**Control of the lattice parameter b of MgP4 (P2_1/c) through the share of P replaced by As**

The aim was a lattice parameter b of 5.4747 Å for MgP4 (P2_1/c), within 0.0200 Å, by varying the share of P replaced by As. Calculations used r2SCAN in VASP. Only 0, 12.5, 50, 75 and 100 % are available as settings for the runs.

The first run, at 0 %, gives 5.0944 Å.

An extreme setting was tried first. It gave a value that was too low, which left settings on one side only. The second run, with 12.5 %, gave 5.1405 Å.

The step was in the right direction but too short. A run at 50 % gives 5.2875 Å.

From a straight line through the last two results, the target lies at about 98 %. At 100 %, the closest setting, the value is 5.4718 Å.

The search stops here, since the result matches 5.4747 Å within the tolerance.